**ZnS (zinc blende): share of Zn replaced by Cd required for a target volume per atom**

For ZnS (zinc blende), the share of Zn replaced by Cd giving a volume per atom of 25.16 Å³ within 0.30 Å³ is located with PET-OMat-S+D3(BJ) calculations in UPET. Calculations are available only at 0, 25, 50, 75 and 100 %.

Starting at 50 %, the result is 22.16 Å³. The value is too low. Since a single run gives no direction, a second run follows at 25 %, giving 20.79 Å³. The result moved away from the target, so the next run is at 100 % in the opposite direction. It gives 25.19 Å³. This lies within tolerance, so the search stops after three runs.

The following table collects all runs from the preceding description, in the order in which they were made.

| share replaced (%) | volume per atom (Å³) |
|---|---|
| 50 | 22.16 |
| 25 | 20.79 |
| 100 | 25.19 |